Aim of this experiment: find the biaxial strain in the (001) plane that brings the in-plane stress of Cu2Ag3Au3 (P-4m2) to 1.02 GPa (tolerance 0.20 GPa). Method: PBE, as implemented in SIESTA. Each run must use one of the settings -3, -1.5, +1.5 and +3 %. Other settings are not available.

Run 1 is made at -3 %. Result: -3.82 GPa.

Known from physics: more stretching needs more tensile stress. With the current value too low, the search moves to +1.5 % and obtains 0.99 GPa.

The result is within the tolerance, which completes the search. In total we made two runs.